The question is at which biaxial strain in the (001) plane the in-plane stress of ZrTiGe2 (Pmma) reaches -5.88 GPa, within 0.40 GPa. I answer it with PBEsol calculations in GPAW. I can run the calculations at -2, -1, +1 and +2 % and at no other settings.

Starting at +2 %, I get a value of 3.09 GPa.

So far the value comes out too high. I choose +1 % next because more stretching needs more tensile stress, and it gives 1.82 GPa.

The last step goes the right way but not far enough, so I move on to -2 %. It gives -5.66 GPa.

This lies within the tolerance, so I stop the search.